The question: which of 10 crystals of space group P-6m2 has a maximum atomic spin moment of 2.27 μB, within 0.07 μB? The maximum atomic spin moment is calculated with PW91 in GPAW, one candidate at a time. The atomic positions and cells had already been relaxed with PBE. The following table lists the density of states near the Fermi level of the candidates. All values come from earlier calculations.

| candidate | DOS within 0.2 eV of the Fermi level (states/eV per atom) |
|---|---|
| Mn2CoCuGe2 | 0.71 |
| Ru4SiGe | 1.42 |
| BaV2PbSe6 | 0.78 |
| Fe2CoPd | 1.26 |
| Mn2BiSb | 0.53 |
| InCo4Ge | 1.73 |
| CoNi2Pd | 1.27 |
| Fe2TeSe | 1.35 |
| AlCo4Ge | 1.60 |
| MnMoCS | 0.84 |

The trend holds within crystals of space group P-6m2. Earlier results link a higher density of states near the Fermi level to a smaller maximum atomic spin moment in most cases. So the density of states near the Fermi level guides the choice.

We start with Mn2CoCuGe2. The result is 2.80 μB. We are above the target. We pick a crystal with a higher density of states near the Fermi level. That is MnMoCS, with 0.84 states/eV per atom, and it gives 2.24 μB. That crystal meets the target of 2.27 μB. The search ends after two runs.